We seek the pressure at which MgS (rock salt) has a lattice parameter a of 5.042 Å, to within 0.010 Å. The lattice parameter a is calculated with r2SCAN using GPAW. Consider only 0, 3, 6, 9 and 12 GPa, since runs at any other setting are not possible here.

Start with 0 GPa. The result is 5.205 Å.

The current result is too high. It is known that pressure usually shortens the lattice parameters. The search therefore moves to 3 GPa, which gives 5.145 Å.

From the last two runs, a linear estimate gives 8.1 GPa. The run at the nearest setting, 9 GPa, yields 5.046 Å.

This meets the target of 5.042 Å within the tolerance. The search ends after three runs.